# Search over biaxial strain in the (001) plane for the target Young's modulus of BAs (zinc blende)

Runs with PBEsol in Quantum ESPRESSO determine at which biaxial strain in the (001) plane the Young's modulus of BAs (zinc blende) equals 265.82 GPa, within 1.00 GPa. The search is limited to the settings 0, +1, +2 and +3 %.

At 0 %, the first calculation yields 294.68 GPa. An extreme setting gives the first value, and that value is too high. The search therefore continues on the one remaining side with +1 %, which returns 285.47 GPa. From a linear estimate on the last two points, the target lies at about +3.1 %. The run at the nearest setting, +3 %, gives 266.22 GPa. The target of 265.82 GPa is met within the tolerance, so no further run is needed.